## On finding a specified surface energy among films that contain niobium

One of 10 films that contain niobium is to be identified whose surface energy comes to 2.40 J/m², within 0.08 J/m². The candidates are calculated in turn with r2SCAN in VASP 6.6.1.

Values of the mean nearest-neighbour distance are available for every candidate from prior calculations. They are given in the table.

```
candidate       crystal structure    film  mean nearest-neighbour distance (Å)
ZrTiNbN3(010)                Imm2   8.8 Å                                 2.15
NbSi2(0001)                P6_222  13.1 Å                                 2.57
TiNbO4(100)                 I-4m2   5.9 Å                                 1.90
Nb3MoCN2(100)                I4mm  10.9 Å                                 2.11
NbW(010)                     Cmmm   9.1 Å                                 2.73
NbMo2(10-10)                P-3m1  15.5 Å                                 2.66
TaNb3O8(010)                 Cmmm  10.4 Å                                 1.96
NbW4(110)                  I4/mmm   6.7 Å                                 2.69
NbSi3C4(11-20)                R3m   7.8 Å                                 1.86
Nb2PtRu(110)               P4/mmm   8.1 Å                                 2.67
```

The selection relies on a trend found earlier for films that contain niobium: a larger mean nearest-neighbour distance mostly accompanies a higher surface energy.

The search begins with TaNb3O8(010). Its surface energy is 1.10 J/m². Since the value is too low, the search moves to a larger mean nearest-neighbour distance and takes NbSi2(0001) (2.57 Å), which yields 2.40 J/m². The crystal sought has thereby been found, after two runs in total.